The question is simple: for which thickness of a film with (11-20) faces does the mean nearest-neighbour distance of SiC (P-6m2) come to 1.707 Å, within a margin of 0.002 Å? Calculations with PBE in GPAW 26.7.0 supply the answer. Any answer has to come from a short list, since runs are available at 6.2, 7.7, 9.3 and 10.8 Å and nowhere in between.

Starting at 6.2 Å, we obtain 1.681 Å.

The search began at an extreme setting, and the result came out too low. That leaves settings on one side only. Trying 9.3 Å next gives 1.707 Å. That is within the tolerance, so the search stops here.